Calculations with MACE-MPA-0, run in MACE, are used to find the pressure that gives HfWMo2N4 (P3m1) a mean nearest-neighbour distance of 2.181 Å within 0.001 Å. Calculations are possible at 0, 2.5, 5, 7.5 and 10 GPa and at no other settings.

Starting at 0 GPa, the result is 2.199 Å. As pressure usually brings the atoms closer together, and the present result is too high, the setting 2.5 GPa lies on the appropriate side. Its run gives 2.195 Å. A linear estimate through the two latest runs gives about 11.2 GPa. The run at the nearest setting, 10 GPa, yields 2.181 Å. The target is 2.181 Å, and this result falls within the tolerance. The search ends after three runs.